### A wanted change in volume per atom among phosphorus-doped crystals that contain sulfur

Which of these 11 phosphorus-doped crystals that contain sulfur has a change in volume per atom of -1.5 %, within 0.1 %? I calculate the change in volume per atom one candidate at a time, with rev-vdW-DF2 in Quantum ESPRESSO. Earlier calculations give the distance to the site's neighbours of each candidate:

```
candidate  crystal structure                     defect  mean distance to neighbours (Å)
WMoTe2SeS               P3m1  P-doped, cell of 24 atoms                           2.4112
WMoTe3S                 P3m1  P-doped, cell of 24 atoms                           2.4474
Nb2CS2                  R-3m  P-doped, cell of 35 atoms                           2.5442
WS2                 P6_3/mmc  P-doped, cell of 24 atoms                           2.4255
WMoS4                   Pmma  P-doped, cell of 24 atoms                           2.4242
TaMo3S8                P-6m2  P-doped, cell of 36 atoms                           2.4270
Mo2Te3S                 P3m1  P-doped, cell of 24 atoms                           2.4453
Pt3Se5S                   Cm  P-doped, cell of 27 atoms                           2.4219
TiMoTe2S2               P3m1  P-doped, cell of 24 atoms                           2.4311
TaWS4                  P-6m2  P-doped, cell of 24 atoms                           2.4613
GeSb2Te3S                R3m  P-doped, cell of 28 atoms                           2.8430
```

Earlier results for phosphorus-doped crystals that contain sulfur show that those with a larger distance to the site's neighbours mostly have a larger change in volume per atom. I use this to choose candidates.

I begin with P-doped WMoS4 and get a change in volume per atom of -1.0 %. Too high. Moving to a smaller distance to the site's neighbours, the next choice is P-doped WMoTe2SeS (2.4112 Å), which yields -1.5 %. This is the crystal I was looking for.